For CsSnBr3 (cubic perovskite), the biaxial strain in the (110) plane was sought at which the strain normal to the plane equalled 0.910 % to within 0.090 %. The runs used PET-OMAD-S in UPET 0.3.1. Runs were possible only at the following settings: -1, -0.5, +0.5 and +1 %.

At -0.5 %, the first run gave 0.451 %. Because a crystal that is stretched in a plane usually gets thinner across it, a result that was too low indicated which side to search next. The workflow ran -1 % and obtained 0.919 %.

This met the tolerance, and no further runs were needed. In total, two runs were made. An interpolation between the runs placed the exact value of 0.910 % at about -0.990 %.